Calculations with ABINIT at the PBEsol level were used to find the pressure for which the lattice parameter a of BP (wurtzite) lies within 0.002 Å of 3.148 Å. Only a fixed set of settings could be run, namely 0, 1.5, 3 and 6 GPa.

At 0 GPa, the first calculation yielded 3.183 Å. It is known that pressure usually shortens the lattice parameters. Because the current value was too high, this pointed to 1.5 GPa as the next setting, and the run there gave 3.174 Å. The last two runs, joined by a straight line, point to about 5.8 GPa. I therefore calculated at 6 GPa and obtained 3.147 Å. This falls within the tolerance, and the search was complete.